The target is a density of 3.8 g/cm³ ± 0.1 g/cm³. Among 8 crystals of space group I4/mmm that contain chlorine, candidates are calculated one by one using PBE (VASP 6.6.1). The mean atomic mass of each candidate is known beforehand and listed below.

| candidate | mean atomic mass (u) |
|---|---|
| Na5Br4Cl | 47.0 |
| Mg4Cd2P2I5Cl | 75.3 |
| Ag3AuCl4 | 82.8 |
| SrPb2Cl6 | 79.4 |
| Sc2TiS4Cl2 | 37.4 |
| Mg4Cd2P2ICl5 | 49.2 |
| Cs2NaAuCl6 | 69.8 |
| Cs2CdCl4 | 74.3 |

Among crystals of space group I4/mmm that contain chlorine, previous calculations indicate that those with a higher mean atomic mass mostly have a higher density, which is used to select the next candidate.

1. For Cs2CdCl4, the first candidate, the calculated density is 3.5 g/cm³.
2. The value falls short of the target. SrPb2Cl6, whose mean atomic mass is higher at 79.4 u, is calculated next. It gives 3.8 g/cm³.

As this result lies within tolerance of the target value, this crystal is the one sought.